Crystals of space group I-4m2 screened by volume per atom

Out of 14 crystals of space group I-4m2, one with a volume per atom of 26.638 Å³ is sought, within 1.000 Å³. Each candidate is calculated in turn with PBEsol in GPAW. The mean atomic mass of every candidate is known beforehand:

```
candidate,mean atomic mass (u)
Zn2CdSeS2,64
CsRbSnI4Br2,112
AlGa2Bi3,132
RbKCuBr4,73
AlIn2AsP2,66
MgCdSi,55
HfVO4,49
NbAlO4,31
CeFeCoGe2,80
YTaO4,56
RbNaCuBr4,70
Si2Ge3Pb,80
ZnHg2Se3,117
AlIn2Bi2P,118
```

Earlier results for crystals of space group I-4m2 show that those with a higher mean atomic mass mostly have a larger volume per atom. This guides the choice of the next candidate.

1. For a start, CeFeCoGe2 is taken. Its volume per atom is 15.814 Å³.
2. The result is below the target. A crystal with a higher mean atomic mass is next, ZnHg2Se3 at 117 u, and it gives 26.621 Å³.

That settles it: this is the crystal that was looked for.